**Dependence of the lattice parameter c of Sc2TaVAl2As2 (Pm) on pressure**

For Sc2TaVAl2As2 (Pm), the pressure was sought at which the lattice parameter c equals 6.7203 Å to within 0.0070 Å, using VASP 6.6.1 with PBEsol. No settings other than 0, 1.5, 3 and 6 GPa are accessible in the calculations.

The first setting tested was 0 GPa, giving 6.7956 Å. As the result is too high and pressure usually shortens the lattice parameters, the search was moved accordingly. With 1.5 GPa, 6.7569 Å was obtained. Joining the last two results by a straight line puts the target at roughly 2.9 GPa. At 3 GPa, the nearest available setting, the result was 6.7233 Å. With this result inside the tolerance, the search was concluded after three runs.

A complete list of the runs, in the order in which they were performed, is given in the table below.

| pressure (GPa) | c (Å) |
|---|---|
| 0 | 6.7956 |
| 1.5 | 6.7569 |
| 3 | 6.7233 |